Which biaxial strain in the (001) plane gives Zn5TeSeS3 (Imm2) the wanted mean nearest-neighbour distance

This search looks for the biaxial strain in the (001) plane at which the mean nearest-neighbour distance of Zn5TeSeS3 (Imm2) comes to 2.4305 Å, within 0.0005 Å, using LAK in VASP. Our setup supports runs at -1.5, -1, -0.5 and 0 % only.

The search begins at 0 %, with a result of 2.4341 Å. Because stretching a crystal usually moves its atoms apart, a result that is too high points to −0.5 % as the next setting. That run gives 2.4303 Å. That is within the tolerance, which ends the search after two runs. An interpolation between the runs places a value of exactly 2.4305 Å near −0.474 %.